Which of 11 crystals that contain sodium has a volume per atom of 26.2 Å³, within 0.9 Å³? The volume per atom is calculated with PBE in VASP 6.6.1 for one candidate at a time.

The search can draw on the mean atomic mass of each candidate, already known and given in the table below.

| candidate | mean atomic mass (u) |
|---|---|
| Na2Sc (cubic Laves) | 30 |
| Na2Pd (antifluorite) | 51 |
| Na3ScAg (Pm-3m) | 44 |
| NaY (Pmma) | 56 |
| NaS6 (Fm-3m) | 31 |
| NaB2 (P6_3/mmc) | 15 |
| Na4ICl3 (P1) | 41 |
| Na7Ta (P4/mmm) | 43 |
| Na4Ca3 (Pm-3m) | 30 |
| Na5RuSO2 (P4/mmm) | 31 |
| NaB3 (R-3m) | 14 |

Since earlier results for crystals that contain sodium mostly pair a higher mean atomic mass with a larger volume per atom, the candidates are chosen accordingly.

Na5RuSO2 is taken first, with a result of 20.2 Å³. This is too low, so a crystal with a higher mean atomic mass comes next: Na4ICl3, with a mean atomic mass of 41 u. It gives 26.4 Å³. This crystal meets the target, and the search ends after two runs.